**Among crystals that contain germanium, a crystal with the wanted minimum direct gap**

Out of 11 crystals that contain germanium, we want the one with a minimum direct gap of 1.624 eV within 0.100 eV. The minimum direct gap comes from revTPSS calculations in VASP, done candidate by candidate. The crystal structures were relaxed beforehand with PBEsol, not with the method used for these values.

We have the mean atomic mass for all candidates in hand. Here it is.

| candidate | structure | mean atomic mass (u) |
|---|---|---|
| Si3Ge | R3m | 39.22 |
| Ge3Sn3N8 | R3 | 49.01 |
| Na2GeO3 | Cmc2_1 | 27.77 |
| Si3Ge3N8 | P-6 | 29.59 |
| SiGeO4 | C222_1 | 27.45 |
| Si3Ge3N8 | R3 | 29.59 |
| HfTi2GeO8 | Pmm2 | 39.57 |
| Ti3GeO8 | P3m1 | 28.69 |
| MgGeN2 | R-3m | 31.24 |
| HfGe2SnO8 | P2/m | 47.54 |
| Sc2GeTe2Se2 | Imm2 | 82.24 |

A useful guide for crystals that contain germanium: in earlier results, a higher mean atomic mass mostly came with a smaller minimum direct gap. We choose candidates with this in mind. For SiGeO4, the first candidate, the minimum direct gap is 4.628 eV. Above target, so we go to Ge3Sn3N8, whose mean atomic mass is higher at 49.01 u. Result: 0.735 eV. Fitting a straight line to the last two results gives an estimated mean atomic mass of 44.09 u. HfGe2SnO8, at 47.54 u, is the best match left. It yields 1.554 eV. This is close enough to the target of 1.624 eV, and the search ends with this crystal after three runs.